Selecting among crystals of space group Pm-3m by their longitudinal speeds of sound

The aim is to find, among 11 crystals of space group Pm-3m, one with a longitudinal speed of sound of 6.98 km/s to within 0.20 km/s. I compute the longitudinal speed of sound for one candidate at a time using PBEsol in VASP. The mean nearest-neighbour distance of each candidate is known from earlier calculations and is listed in the table below.

<table>
<tr><th>candidate</th><th>mean nearest-neighbour distance (Å)</th></tr>
<tr><td>SnPb3Te4</td><td>3.202</td></tr>
<tr><td>Li4BrCl3</td><td>2.580</td></tr>
<tr><td>ZrV3N4</td><td>2.115</td></tr>
<tr><td>Na3LiI4</td><td>3.151</td></tr>
<tr><td>Hf3PbB</td><td>2.473</td></tr>
<tr><td>Cr3InN</td><td>2.096</td></tr>
<tr><td>KNa3H4</td><td>2.528</td></tr>
<tr><td>RbK3H4</td><td>2.849</td></tr>
<tr><td>Cs3KF4</td><td>2.922</td></tr>
<tr><td>MgCd3O4</td><td>2.313</td></tr>
<tr><td>Mg3GaP</td><td>2.622</td></tr>
</table>

Among crystals of space group Pm-3m, a larger mean nearest-neighbour distance has mostly gone with a lower longitudinal speed of sound in earlier results, and I rely on this to choose among the candidates.

A first calculation for RbK3H4 yields 3.89 km/s. The value lies below the target, so I select MgCd3O4, with a smaller mean nearest-neighbour distance of 2.313 Å. I find 5.63 km/s. With the result below the target, I move to Cr3InN, whose mean nearest-neighbour distance of 2.096 Å is smaller. The calculation gives 7.10 km/s. This crystal is the one sought, as its value is close enough to 6.98 km/s to meet the tolerance.